The target is an ionisation energy of 8.82 eV, within 0.10 eV, among 13 films with (100) faces. The ionisation energy is obtained for one candidate at a time from PW91 calculations in SIESTA. Prior to these calculations, all structures were relaxed with PBE.

The following table lists the band gap of the candidates, taken from earlier calculations.

| candidate | crystal structure | film | band gap (eV) |
|---|---|---|---|
| Si2PbC3(100) | Imm2 | 9.8 Å | 0.15 |
| Mg5ZnO6(100) | C2/m | 9.0 Å | 1.69 |
| Ga2O3(100) | C2/m | 18.2 Å | 1.88 |
| SiGe2(100) | Pmn2_1 | 8.0 Å, H-capped | 1.36 |
| LaAlO3(100) | I4/mcm | 5.4 Å | 3.72 |
| Ga2InN3(100) | Cmc2_1 | 5.0 Å | 1.12 |
| KAlF4(100) | I-4m2 | 14.6 Å | 6.15 |
| BaLi2Si(100) | Pmmn | 9.3 Å | 0.42 |
| CsClO3(100) | Pmn2_1 | 6.6 Å | 5.59 |
| GaTlTeSe(100) | P4/mbm | 8.5 Å | 0.81 |
| Mg2SiSnN4(100) | I-4 | 4.7 Å | 0.73 |
| HfGeO4(100) | Cmmm | 16.5 Å | 0.75 |
| GaCuS2(100) | Pmn2_1 | 3.8 Å | 1.33 |

Within films with (100) faces, earlier results show a higher ionisation energy mostly accompanying a larger band gap, which guides the selection.

The search begins with Si2PbC3(100), which gives 4.92 eV.

This is too low, so a crystal with a larger band gap is taken next: CsClO3(100), whose band gap is 5.59 eV. It gives 6.04 eV.

The result lies below the target. Moving to a larger band gap, the next candidate is KAlF4(100), at 6.15 eV, and it gives 8.85 eV.

Having reached the target after three runs, the search ends with this crystal.